Calculations with PBE+D3(BJ) in the unnamed code were made one candidate at a time to find which of 13 crystals that contain sulfur had a density of 3.13 g/cm³, with a tolerance of 0.20 g/cm³.

The values of the mean atomic mass, known in advance for each candidate, are collected below.

```json
[
  {"candidate": "Re2Se3S (P-3m1)", "mean atomic mass (u)": 106.90},
  {"candidate": "ReTeS (R3m)", "mean atomic mass (u)": 115.29},
  {"candidate": "Al8Se5S3 (Pm)", "mean atomic mass (u)": 44.18},
  {"candidate": "Pt2Te2SeS (P3m1)", "mean atomic mass (u)": 126.07},
  {"candidate": "ZnHgSeS (R3m)", "mean atomic mass (u)": 94.25},
  {"candidate": "GeSn2Se3S3 (P31m)", "mean atomic mass (u)": 71.46},
  {"candidate": "SnSeS (P2/m)", "mean atomic mass (u)": 76.58},
  {"candidate": "GaTlS2 (P-6m2)", "mean atomic mass (u)": 84.56},
  {"candidate": "TiVW2Te3S5 (Cm)", "mean atomic mass (u)": 84.13},
  {"candidate": "IrS2 (Pnma)", "mean atomic mass (u)": 85.45},
  {"candidate": "Zr3Se2S4 (P-3m1)", "mean atomic mass (u)": 62.21},
  {"candidate": "Nb2W2Se7S (P3m1)", "mean atomic mass (u)": 94.86},
  {"candidate": "In4Se3S (Pm)", "mean atomic mass (u)": 91.03}
]
```

Earlier results for crystals that contain sulfur had shown that those with a higher mean atomic mass mostly had a higher density, and this guided the choice.

The first crystal calculated was TiVW2Te3S5. Its density came out at 7.11 g/cm³. Too high a value led to Al8Se5S3, whose mean atomic mass of 44.18 u was lower. The calculation gave 3.13 g/cm³. This crystal was therefore the one sought, and the search ended after two runs.